For Rb4Ni3Pd3S8 (C2) we are looking for the biaxial strain in the (001) plane that gives a volume per atom of 24.5 Å³, with a tolerance of 0.1 Å³. The calculations use SevenNet-0 in SevenNet. The list of possible settings is short: -1, 0, +1 and +2 %. Nothing outside that list can be run.

At +2 %, our first calculation comes out at 25.5 Å³. The value so far is too high. We know that stretching a crystal usually gives it more volume, so the next setting should be on the side this points to. That is +1 %, and it gives 25.1 Å³. The last step helped but didn't go far enough. At 0 %, further along, we get 24.8 Å³. If we draw a straight line through the last two points, it hits the target near −1.0 %. So we run at −1 %, the closest available setting, and get 24.5 Å³. That falls within the tolerance, so we are done.

For reference, the table collects all of those runs in sequence.

```
strain (%),volume per atom (Å³)
2,25.5
1,25.1
0,24.8
-1,24.5
```